To find which of 11 crystals of three elements reaches a bulk modulus of 51.9 GPa within 4.0 GPa, the candidates are calculated one by one with rev-vdW-DF2 in VASP 6.6.1. Values of the volume per atom, known from earlier calculations, are collected below for all candidates.

```
candidate              volume per atom (Å³)
GaInS2 (C2/m)                          24.2
CrWSe4 (P-6m2)                         19.7
B3SbN2 (R32)                           14.6
CdFeO2 (P4/mmm)                        11.7
HfSiC2 (P-6m2)                         13.1
ScPdSb (half-Heusler)                  21.2
AgAuS2 (C2/m)                          20.3
ScPtSb (half-Heusler)                  21.4
Sn2TeSe (P4/mmm)                       30.0
MgPb2S3 (P-3m1)                        23.4
TiPbBr6 (P312)                         32.8
```

For crystals of three elements, earlier results indicate that a larger volume per atom usually comes with a lower bulk modulus. The search uses this as a guide.

With TiPbBr6 as the first candidate, the result is 11.3 GPa. With the value too low, GaInS2 follows, having a smaller volume per atom of 24.2 Å³. It gives 30.1 GPa. According to a linear estimate from the last two results, the target lies at a volume per atom of about 14.2 Å³. Among those left, B3SbN2 is nearest (14.6 Å³) and gives 52.9 GPa. With this result inside the tolerance, the search among crystals ends after three runs.